We search among 11 crystals that contain samarium for one with a maximum atomic spin moment of 5.40 μB. A difference of 0.02 μB is allowed. Each candidate is calculated in turn with PBEsol in VASP 6.6.1. For each candidate, earlier calculations provide the density of states near the Fermi level. The following table collects them.

```
candidate   structure  DOS within 0.2 eV of the Fermi level (states/eV per atom)
SmO         rock salt                                                        3.6
SmAgO2       P6_3/mmc                                                        1.3
LaSmPt2Rh2       Imm2                                                        2.1
Sm2O3           P-3m1                                                        2.5
SmFe2Pb2       I4/mmm                                                        2.4
SmMn2Si2       I4/mmm                                                        2.1
Sm2TeS2         P-3m1                                                        3.1
SmCoSbF        P4/nmm                                                        2.6
SmFeNiSn2       I-4m2                                                        2.6
SmCoPF         P4/nmm                                                        2.3
LaSm           P4/mmm                                                        4.6
```

For crystals that contain samarium, earlier results link density of states near the Fermi level and maximum atomic spin moment. Where the density of states near the Fermi level is higher, the maximum atomic spin moment is mostly larger too. This helps us pick candidates.

First we calculate SmFeNiSn2. Its maximum atomic spin moment is 5.44 μB. Too high. We need a lower density of states near the Fermi level, so we take SmFe2Pb2 (2.4 states/eV per atom). It gives 5.47 μB. This goes against our guide. The result for SmFe2Pb2 is further from the target. Clearly the density of states near the Fermi level does not decide everything. The search goes on. Since the result was above the target, we moved to a lower density of states near the Fermi level and took LaSmPt2Rh2 (2.1 states/eV per atom), which gave 5.40 μB. The result is close enough to 5.40 μB, and the search stops here.